### Matching a target minimum direct gap among crystals that contain copper

The search covers 12 crystals that contain copper. The goal is a minimum direct gap of 0.263 eV, within 0.040 eV. Each candidate is calculated in turn with PW91 in FLEUR. The geometries come from an earlier relaxation with PBE. The candidates and their known mean atomic mass are as follows:

| candidate | mean atomic mass (u) |
|---|---|
| Cs2CuAsBr6 (Fm-3m) | 88.4 |
| Cs2CuAsCl6 (Fm-3m) | 61.7 |
| BaCu2PI (I4mm) | 84.5 |
| CsCuF2 (R-3m) | 58.6 |
| CuAg3I4 (R-3m) | 111.8 |
| AlCuTe2 (I-42d) | 86.4 |
| BaCu2PBr (I4mm) | 75.1 |
| ScGaCu2O4 (P-3m1) | 38.2 |
| AlGaCu2O4 (P-3m1) | 36.0 |
| ScInCu2O4 (P-3m1) | 43.9 |
| AlInCu2O4 (P-3m1) | 41.6 |
| InCuO2 (P6_3/mmc) | 52.6 |

Earlier results on crystals that contain copper give a trend. Where the mean atomic mass is higher, the minimum direct gap is mostly smaller. The choice of candidate follows it. The search starts with BaCu2PBr. The result is 0.714 eV. That is too high. The next candidate has a higher mean atomic mass. It is Cs2CuAsBr6, at 88.4 u, and it gives 1.149 eV. Against the rule of thumb, Cs2CuAsBr6 moved the result further from the target. The mean atomic mass alone does not settle it. The search continues. Since the result is above the target, a crystal with a higher mean atomic mass is chosen next. This is CuAg3I4, whose mean atomic mass is 111.8 u, and it gives 0.279 eV. This is the crystal sought. The search took three runs.